## A target density among crystals that contain oxygen

This search goes through 10 crystals that contain oxygen one at a time, calculating the density with PET-OMAD-S in UPET, until one reaches 2.877 g/cm³ within 0.100 g/cm³. The candidates with their known mean atomic mass:

```json
[
  {"candidate": "BaZrO3 (I4/mcm)", "mean atomic mass (u)": 55.3},
  {"candidate": "CrSO6 (P4mm)", "mean atomic mass (u)": 22.5},
  {"candidate": "Zr3SnO8 (R-3)", "mean atomic mass (u)": 43.4},
  {"candidate": "BaSrCaMoO6 (F-43m)", "mean atomic mass (u)": 45.7},
  {"candidate": "In2Ag3BiO6 (C2/m)", "mean atomic mass (u)": 71.5},
  {"candidate": "Mg3ZnO4 (Cmmm)", "mean atomic mass (u)": 25.3},
  {"candidate": "SnPbO2 (R3m)", "mean atomic mass (u)": 89.5},
  {"candidate": "ReMoO6 (P6/mmm)", "mean atomic mass (u)": 47.3},
  {"candidate": "Ba2SnO4 (I4/mmm)", "mean atomic mass (u)": 65.3},
  {"candidate": "Ba2TaBiO6 (I4/m)", "mean atomic mass (u)": 76.1}
]
```

Going by earlier results for crystals that contain oxygen, candidates with a higher mean atomic mass should mostly have a higher density, so the choice is made on that basis.

The search starts with BaZrO3, giving 6.284 g/cm³.

That is too high, so next is a crystal with a lower mean atomic mass: CrSO6, at 22.5 u. It gives 2.830 g/cm³.

So this is the one, and the search is complete after two runs.